Tuning the density of WSi2 (I4/mmm) through the biaxial strain in the (001) plane

Which biaxial strain in the (001) plane brings the density of WSi2 (I4/mmm) to 9.85 g/cm³, give or take 0.02 g/cm³? The answer comes from PBE calculations in VASP 6.6.1. No values are stored for settings other than -2.4, -1.6, -0.8 and 0 %.

The first run, at 0 %, gives 9.71 g/cm³.

It is known that stretching a crystal usually lowers its density. With the current value too low, the next setting is -0.8 %, and it gives 9.84 g/cm³. That result is close enough to 9.85 g/cm³, and the search stops after two runs.